For ZrHfTe2Se2 (P2/m), we vary the strain along [001] under uniaxial stress until the density matches 6.57 g/cm³ to within 0.01 g/cm³, calculated with r2SCAN+D3(BJ) in VASP 6.6.1. No setting other than -2.4, -1.2, 0, +1.2 and +2.4 % can be sampled.

The first run, at −2.4 %, gives 6.78 g/cm³. −1.2 % is chosen next because the value is too high and stretching a crystal usually lowers its density. This run gives 6.72 g/cm³. The last step went in the right direction but not far enough, so +1.2 % is next. It gives 6.62 g/cm³. Linear estimation from the two latest runs gives about +2.4 %. The nearest available setting is +2.4 %, which returns 6.57 g/cm³. No further adjustment is required, as this result meets the tolerance.